We look for a crystal among 14 crystals of space group P-4m2 that contain arsenic with a lattice parameter a of 4.0233 Å. A deviation of up to 0.0300 Å is accepted. Each candidate is calculated separately with VASP 6.6.1 at the SCAN level.

The mean atomic mass is already known for every candidate. It is listed below.

```
candidate  mean atomic mass (u)
Ga2SbAs                      84
Sb2AsN                       83
AlInAs2                      73
GaBAs2                       58
B2AsN                        28
B2SbAs                       55
Ga2AsN                       57
B2BiAs                       76
GaInAs2                      84
In2AsP                       84
GaAlAs2                      62
Al2SbAs                      63
Al2AsN                       36
In2AsN                       80
```

Earlier results for crystals of space group P-4m2 that contain arsenic show a trend. Those with a higher mean atomic mass mostly have a larger lattice parameter a. We use this to guide the choice.

The search begins with Al2SbAs, which gives 4.1865 Å. Since the value is too high, we look for a lower mean atomic mass. B2SbAs has 55 u. It gives 3.5449 Å. From a linear estimate, the target sits at a mean atomic mass of about 61 u. GaAlAs2 (62 u) is the closest candidate left. We get 4.0088 Å. The result is close enough to the target. So this crystal is the one we wanted.